At which biaxial strain in the (001) plane does the density of Fe2Co2N (P4/mmm) come to 8.06 g/cm³, to within 0.02 g/cm³? This is answered here by PBE calculations using VASP. Only the settings -3.6, -2.4, -1.2 and 0 % can be used for runs.

The initial run is carried out at 0 % and gives 7.67 g/cm³. Because stretching a crystal usually lowers its density, a value that is too low indicates on which side the search should continue. Accordingly, -2.4 % is tried next, and 7.92 g/cm³ is obtained. The last two runs, joined by a straight line, put the target at roughly -3.7 %. The run is made at -3.6 %, the nearest available setting, and gives 8.05 g/cm³. The target of 8.06 g/cm³ is thus reached within the tolerance, and the search ends here.